### Screening crystals that contain tellurium for a target minimum direct gap

Which of 10 crystals that contain tellurium has a minimum direct gap of 1.264 eV, within 0.050 eV? To answer this, the minimum direct gap of one candidate after another is calculated with r2SCAN in GPAW.

The table below gives the formation energy of each candidate, taken from earlier calculations.

```json
[
  {"candidate": "Zn5HgTe6", "structure": "P3m1", "formation energy (eV/atom)": -0.502},
  {"candidate": "NaAl2AgTe4", "structure": "I-4", "formation energy (eV/atom)": -0.618},
  {"candidate": "MgZnCd2Te4", "structure": "Pm", "formation energy (eV/atom)": -0.673},
  {"candidate": "Zn5Te4Se", "structure": "Cm", "formation energy (eV/atom)": -0.619},
  {"candidate": "WTeO6", "structure": "P2/m", "formation energy (eV/atom)": -1.630},
  {"candidate": "Zn5HgTe6", "structure": "Pm", "formation energy (eV/atom)": -0.504},
  {"candidate": "CdPb2Te3", "structure": "P-3m1", "formation energy (eV/atom)": -0.459},
  {"candidate": "Cd4HgTe5", "structure": "Imm2", "formation energy (eV/atom)": -0.495},
  {"candidate": "Mg4TeSe3", "structure": "P3m1", "formation energy (eV/atom)": -1.352},
  {"candidate": "HgCdTe2", "structure": "Pmc2_1", "formation energy (eV/atom)": -0.388}
]
```

The search is guided by a trend seen in earlier results for crystals that contain tellurium, where a higher formation energy mostly comes with a smaller minimum direct gap.

The first calculation, for Zn5HgTe6 (P3m1), yields a minimum direct gap of 0.968 eV.

Since the last result is too low, MgZnCd2Te4 is chosen next for its lower formation energy of −0.673 eV/atom. The calculation gives 1.492 eV.

A straight line through the last two results puts the target at a formation energy of about −0.599 eV/atom. Of the candidates left, NaAl2AgTe4 (−0.618 eV/atom) comes nearest, and it gave 2.017 eV.

Against the rule of thumb, NaAl2AgTe4 gave a value further from the target. The formation energy alone does not decide the outcome, and the search goes on. Since the last result is too high, Zn5HgTe6 (Pm) is chosen next for its higher formation energy of −0.504 eV/atom. The calculation gives 1.239 eV.

This crystal is therefore the one that was looked for, and the search ends here.